**Tuning the volume per atom of PdPt3Si4 (Pm) by varying the biaxial strain in the (100) plane**

At which biaxial strain in the (100) plane does the volume per atom of PdPt3Si4 (Pm) come to 15.50 Å³, within 0.03 Å³? We answered this with SevenNet-l3i5 calculations in SevenNet. Only 0, +1.2, +2.4 and +3.6 % are available as settings for the runs.

A first calculation at 0 % yields 15.34 Å³.

It is known that stretching a crystal usually gives it more volume. The result so far was too low, so the next setting was +1.2 %. This gave 15.51 Å³. This is within the tolerance, and the search ends.